At which strain along [111] under uniaxial stress does the volume per atom of CoSb3 (Im-3) come to 23.77 Å³, within 0.01 Å³? Calculations with PBE, carried out in VASP, are used to answer this. Calculations can be carried out only at the following settings: 0, +0.5, +1 and +1.5 %.

At 0 %, the first calculation yields 23.63 Å³. It is known that stretching a crystal usually gives it more volume. As the value so far is too low, the next setting lies on the side this indicates, and the run at +0.5 % gives 23.69 Å³. A linear estimate from the last two results places the target at about +1.17 %. The closest setting available, +1 %, gives 23.75 Å³. The last step went in the right direction but not far enough, so the next run is made further on, at +1.5 %. It gives 23.81 Å³. The target of 23.77 Å³ lies between the results for +1 % and +1.5 %, which are neighbouring settings, but neither result is within the tolerance. The closer of the two is +1 %, with 23.75 Å³. A straight line between the two results reaches the target at about +1.17 %.